Among 11 crystals of space group R3c that contain oxygen, a crystal with a minimum direct gap of 4.184 eV ± 0.200 eV is sought. Candidates are calculated one by one with G0W0@PBE in VASP. The crystal structures were relaxed beforehand with PBE.

Candidates and their known mean atomic mass:

| candidate | mean atomic mass (u) |
|---|---|
| ScBiO3 | 60.4 |
| MgSiO3 | 20.1 |
| ScInO3 | 41.6 |
| ScAlO3 | 24.0 |
| AlGaO3 | 28.9 |
| LiNbO3 | 29.6 |
| AlInO3 | 38.0 |
| ZnGeO3 | 37.2 |
| LiTaO3 | 47.2 |
| ScGaO3 | 32.5 |
| MgPbO3 | 55.9 |

Trend for crystals of space group R3c that contain oxygen from earlier results: higher mean atomic mass, mostly smaller minimum direct gap. The search follows this trend.

Run 1: ScAlO3, minimum direct gap 7.366 eV.

This is too high, so a crystal with a higher mean atomic mass is next: LiTaO3, with a mean atomic mass of 47.2 u. It gives 5.221 eV.

The straight line through the two latest results reaches the target near a mean atomic mass of 58.4 u. The nearest candidate left is ScBiO3, at 60.4 u, which gives 4.150 eV.

This meets the target within the tolerance, and the search among the crystals ends here.